# Finding the strain along [010] under uniaxial stress at which Sc6InN7 (Immm) reaches a target mean nearest-neighbour distance

To find the strain along [010] under uniaxial stress that gives Sc6InN7 (Immm) a mean nearest-neighbour distance of 2.15 Å (within 0.01 Å), I ran a series of PET-MAD-S 1.6 calculations in UPET. Runs can be set up at -4.5, -3, -1.5 and 0 %, but not at any setting other than these.

A first run at 0 % comes out at 2.24 Å.

So far the result is too high, and because stretching a crystal usually moves its atoms apart, the search moves to -1.5 %. That run gives 2.22 Å.

The result moved toward the target but did not reach it. A run further along, at -3 %, gives 2.19 Å.

A linear estimate based on the last two runs suggests -5.0 %. The closest setting is -4.5 %, and the calculation there gives 2.15 Å.

That is within tolerance of the target, so the search stops here.